This section looks for the strain along [010] under uniaxial stress that brings the density of CuBiSCl2 (Cmcm) to 5.56 g/cm³ within 0.01 g/cm³. Each run is a PBE calculation in VASP. The available settings are -3, -2, -1 and 0 %. Nothing in between can be computed.

Starting at 0 %, we obtain 5.50 g/cm³. It helps to remember that stretching a crystal usually lowers its density. Our value is too low, so −1 % is the next setting on the right side, and it gives 5.53 g/cm³. From the last two runs, a linear estimate puts the target at roughly −2.0 %. We run at −2 %, as close as we can get, and obtain 5.56 g/cm³. This is within the tolerance of the target, so the search stops here.